Candidates: 13 crystals that contain gallium. Target minimum direct gap: 1.67 eV, within 0.06 eV. Method: r2SCAN+rVV10 in VASP, one candidate at a time.

Earlier calculations give the volume per atom of each candidate:

```
candidate,structure,volume per atom (Å³)
AlGaAu2S4,I-4,20.71
AlGaSbAs,Pmm2,25.72
GaInTe2,P6_3mc,33.14
GaGeTe3,P-31m,29.97
Ga2SbAs,Pmn2_1,25.43
Al2GaSbAs2,P3m1,24.78
GaP,P-6m2,23.18
GaP,zinc blende,20.05
Ga2SeS,P-6m2,23.10
GaInS2,P-6m2,23.83
GaIn3As4,P-43m,26.68
GaInSe2,P-6m2,27.02
GaInTe2,P-6m2,33.23
```

For crystals that contain gallium, volume per atom and minimum direct gap tend to move in opposite directions. Earlier results show a larger volume per atom mostly paired with a smaller minimum direct gap. This steers the choice.

The first candidate is AlGaSbAs. Its minimum direct gap comes out at 0.65 eV. The result is too low. Next is GaP (zinc blende), with a smaller volume per atom (20.05 Å³). It gives 2.41 eV. Linear estimate for the volume per atom: about 22.43 Å³. Nearest remaining candidate: Ga2SeS, at 23.10 Å³. Result: 1.63 eV. The result matches 1.67 eV. This crystal is the answer.